For FeO (rock salt), the aim is a Fermi velocity of 2.948 ×10⁵ m/s within 0.010 ×10⁵ m/s. The biaxial strain in the (111) plane is varied, and each setting is calculated with PBEsol in VASP. The available settings for this search are 0, +0.8, +1.6 and +2.4 %, so the answer has to be taken from these alone.

Starting at 0 %, we obtain 3.086 ×10⁵ m/s. With the first run at the extreme setting and its value too high, there is no room to move outward. The search proceeds with +0.8 % and obtains 3.021 ×10⁵ m/s. From a straight line through the latest two values, the target falls at roughly +1.70 %. Running the nearest setting, +1.6 %, gives 2.950 ×10⁵ m/s. This is within the tolerance of the target, so the search ends here.

The complete set of runs, in order of execution, is given in the table that follows.

| strain (%) | mean Fermi velocity (×10⁵ m/s) |
|---|---|
| 0 | 3.086 |
| 0.8 | 3.021 |
| 1.6 | 2.950 |